Which pressure gives NaMoS3 (cubic perovskite) a mean nearest-neighbour distance of 2.500 Å, within 0.002 Å? We find out by calculation with LDA in CP2K. Runs are available only at 0, 1.5, 3 and 6 GPa.

The search starts at 0 GPa, which gives 2.524 Å. At this point the value is too high. A known fact helps here: pressure usually brings the atoms closer together. It points the search toward 1.5 GPa. The value for 1.5 GPa is 2.512 Å.

The last two runs define a straight line. That line hits the target at roughly 3.0 GPa. The run at 3 GPa, the nearest setting, gives 2.500 Å. The target was 2.500 Å. This result lies within the tolerance, so we stop after three runs.